For Cu2Rh (I4/mmm), the thickness of a film with (001) faces is varied until the mean nearest-neighbour distance reaches 2.570 Å within 0.002 Å, with each run calculated by PET-MAD-S 1.6 in UPET 0.3.1. The choice is limited to 5.5, 10.9, 16.4 and 21.8 Å, because runs were possible only at these settings.

Starting at 10.9 Å gives a value of 2.542 Å. This is too low, and one run does not show which way to go, so a second run is made at 16.4 Å. It gives 2.538 Å. The last step led away from the target. Switching to the other side at 5.5 Å gives 2.570 Å. The result lies close enough to 2.570 Å to count as a match, and the search stopped here.